Target: a band gap of 1.20 eV for Al3AsP2 (Imm2), within 0.01 eV. Setting varied: strain along [001] under uniaxial stress. Method: PBEsol in VASP. Keep in mind that the calculations are available at -2.25, -1.5, -0.75 and 0 % and at no other settings.

A first calculation at -0.75 % returns 1.32 eV.

That is too high, and a single run does not tell us which way to move. A second run at -2.25 % gives 1.20 eV.

With 1.20 eV at -2.25 %, the value is close enough to 1.20 eV, and the search ends.